Using PBE in the unnamed code, the pressure is varied until the volume per atom of MnFe2Co2NiPdPt (R3m) lies within 0.060 Å³ of 12.972 Å³. Only the settings 0, 3, 6 and 12 GPa were available for the runs.

The first run, at 6 GPa, gives 12.579 Å³. So far the result is too low, and because pressure lowers the volume per atom, the search moves to 0 GPa. There the calculation gives 12.994 Å³. This is within the tolerance, and the search ends after two runs. Exactly 12.972 Å³ would, by interpolation between the runs, correspond to about 0.32 GPa.